# Searching crystals that contain oxygen for a given density

Our target is a density of 2.5 g/cm³, within 0.3 g/cm³, among 13 crystals that contain oxygen. The density is calculated one crystal at a time with PET-OMat-S in UPET 0.3.1. For each candidate we already know the mean atomic mass, shown in the table below.

```
candidate,structure,mean atomic mass (u)
YB3O6,Ibam,21.73
MgZn2CdO4,Cm,41.43
Hf3WO8,P-4m2,70.61
CaSc2Si2O8,P-3c1,24.17
BaCdSeO,Cmcm,86.18
Zr2WSiO8,R3m,43.53
NaLiTa2O4,P-3m1,56.98
Mg2Zn3CdO6,P31m,37.76
ScCd2AsO6,P4/mmm,44.07
ZnCdC2O6,R-3,29.78
VCuGe2O6,R3,35.57
Hf4SiGeSn2O16,Pmmm,54.50
ZrHf2TiO8,P-4m2,52.01
```

Earlier results give a guide for crystals that contain oxygen: when the mean atomic mass is higher, the density is mostly higher as well. The first candidate is Hf3WO8, and its density comes out as 10.6 g/cm³. Above the target, so we choose CaSc2Si2O8, whose mean atomic mass of 24.17 u is lower, and obtain 2.7 g/cm³. That matches 2.5 g/cm³ within the tolerance, so this crystal is our answer.